Among 13 crystals that contain silicon, a crystal with a Debye temperature of 608 K, within 20 K, was sought. Candidates were calculated one after another using PET-MAD-S 1.6 in UPET.

The table below gives the known mean atomic mass of each candidate.

```
candidate         mean atomic mass (u)
Si7Sn (I-42m)                     39.4
Si3SnC4 (Pmm2)                    31.4
Si5Ge6C (P3m1)                    49.0
Si3Ge3N8 (Cc)                     29.6
TiTaSi2Ge2 (C2)                   71.7
Ta2Si3Ge (Amm2)                   86.5
SiGe7 (P-43m)                     67.1
WSiC2 (R3m)                       59.0
WMo3Si8 (Immm)                    58.0
TiNbSi4 (Pmma)                    42.2
Si2GeSn5 (I-42m)                  90.3
WSiAs (P4/nmm)                    95.6
ZrTa3Si4 (Pm)                     93.3
```

Candidates were picked using a trend seen in earlier results for crystals that contain silicon, where those with a higher mean atomic mass mostly showed a lower Debye temperature.

The search began with SiGe7, whose Debye temperature came out as 331 K. Being too low, the value called for a crystal with a lower mean atomic mass. Si3Ge3N8, at 29.6 u, was chosen and gave 764 K. A straight line through the last two results gave about 43.1 u for the mean atomic mass at the target. The candidate left closest to this was TiNbSi4, at 42.2 u, and it gave 597 K. With a result within the tolerance around the target of 608 K, this crystal was taken as the match after three runs.